### Finding a target mean nearest-neighbour distance among crystals of space group Pnma

Sought here is a crystal among 10 crystals of space group Pnma with a mean nearest-neighbour distance of 2.9160 Å, within 0.0300 Å. Values come from MACE-MPA-0 in MACE 0.3.16, one candidate at a time.

Already known for every candidate is its mean atomic mass, given here.

```json
[
  {"candidate": "BaGaBO4", "mean atomic mass (u)": 40},
  {"candidate": "NbGe2", "mean atomic mass (u)": 79},
  {"candidate": "CaHfS3", "mean atomic mass (u)": 63},
  {"candidate": "MnCoP", "mean atomic mass (u)": 48},
  {"candidate": "BaF2", "mean atomic mass (u)": 58},
  {"candidate": "CaMnO3", "mean atomic mass (u)": 29},
  {"candidate": "HfVC", "mean atomic mass (u)": 80},
  {"candidate": "Ag3PO4", "mean atomic mass (u)": 52},
  {"candidate": "YPt", "mean atomic mass (u)": 142},
  {"candidate": "W3C", "mean atomic mass (u)": 141}
]
```

Guiding the choice is a trend from earlier results for crystals of space group Pnma: those with a higher mean atomic mass mostly have a larger mean nearest-neighbour distance.

Starting with MnCoP gives 2.2430 Å.

Since the result falls short of the target, W3C follows, with a higher mean atomic mass of 141 u, and yields 2.2130 Å.

The result for W3C moved away from the target, against the rule of thumb, so mean atomic mass is not all that counts. The search goes on. Since the result falls short of the target, YPt follows, with a higher mean atomic mass of 142 u, and yields 2.9065 Å.

With a result matching 2.9160 Å, this crystal is the one looked for. It took three runs.